A Fermi velocity of 4.22 ×10⁵ m/s, within 0.10 ×10⁵ m/s, is to be found among 10 crystals of space group P4mm that contain silicon. Calculations with PBEsol in VASP are carried out for one candidate at a time.

Earlier calculations provide the volume per atom for every candidate. These values are collected in the following table.

| candidate | volume per atom (Å³) |
|---|---|
| PtIrSiGe | 14.65 |
| NiIrSiGe | 13.22 |
| CoPdSiGe | 13.18 |
| PdPtSiGe | 14.89 |
| CoPtSiGe | 13.42 |
| MnCdCoSi | 12.93 |
| CoRuSi2 | 12.02 |
| NiRuSi2 | 12.17 |
| CoNiSiGe | 11.84 |
| PtRuSiGe | 14.36 |

Among crystals of space group P4mm that contain silicon, earlier results indicate that the Fermi velocity is mostly higher where the volume per atom is larger. The candidates are selected with this in mind.

The calculation is first performed for PdPtSiGe, yielding a Fermi velocity of 8.02 ×10⁵ m/s.

This result is too high, so a crystal with a smaller volume per atom is taken next: NiRuSi2, with a volume per atom of 12.17 Å³. It gives 2.57 ×10⁵ m/s.

From a straight line through the two most recent results, a volume per atom of about 12.99 Å³ is expected to meet the target. The next candidate is MnCdCoSi, whose volume per atom of 12.93 Å³ comes closest, and the result is 4.21 ×10⁵ m/s.

This crystal is therefore the one that was sought, and the search ends.